The question addressed is which pressure brings the lattice parameter c of Ta2W2MoN5 (C2) to 6.428 Å, within 0.002 Å. Answers are obtained from PBEsol calculations carried out in VASP. Within this study, a crystal can be evaluated at 0, 2, 4, 6 and 8 GPa only.

Starting at 0 GPa, one obtains 6.435 Å.

So far the value is too high. It is known that pressure usually shortens the lattice parameters. The search therefore moves to 2 GPa, and the result is 6.423 Å.

The adjacent settings 0 GPa and 2 GPa enclose the target of 6.428 Å between their results, and no further setting lies between them. Neither result is within the tolerance. The closest result is that of 2 GPa, 6.423 Å, and a straight line between the two reaches the target near 1.2 GPa.